### Selecting one of the crystals that contain hydrogen by its minimum direct gap

Among 13 crystals that contain hydrogen, one is sought whose minimum direct gap lies within 0.10 eV of 0.78 eV. Each candidate is calculated in turn with revPBE in FLEUR MaX-R8.1. Before these calculations, all structures were relaxed with PBEsol. Below is the known mean atomic mass of every candidate.

```
candidate         mean atomic mass (u)
SrGaGeH (P3m1)                    57.7
YHSe (P-6m2)                      56.3
SrAlSiH (P3m1)                    35.9
KH (rock salt)                    20.1
SrGaSiH (P3m1)                    46.6
BaAlGeH (P3m1)                    59.5
MgFePbH6 (F-43m)                  32.6
MgH2 (rutile)                      8.8
AlH3 (R-3c)                        7.5
BaAlSiH (P3m1)                    48.4
HgH2 (rutile)                     67.5
BaGaGeH (P3m1)                    70.2
SrGaSnH (P3m1)                    69.3
```

Earlier results for crystals that contain hydrogen show that those with a higher mean atomic mass mostly have a smaller minimum direct gap. This guides the choice of candidates. First to be calculated is SrGaSiH, with 1.26 eV. This is too high, so a crystal with a higher mean atomic mass is taken next: YHSe, with 56.3 u. It gives 1.94 eV. Against the rule of thumb, YHSe lies further from the target than before. The mean atomic mass evidently does not decide the matter alone, and the search goes on. Since the value lies above the target, BaGaGeH is chosen for its higher mean atomic mass of 70.2 u. Its result is 0.33 eV. On a linear estimate the target corresponds to a mean atomic mass of about 66.3 u. Among those left, HgH2 lies closest with 67.5 u. Its result is 2.91 eV. The result exceeds the target. The next candidate therefore has a higher mean atomic mass: SrGaSnH (69.3 u), which gives 0.70 eV. This is the crystal that was sought, and the search ends.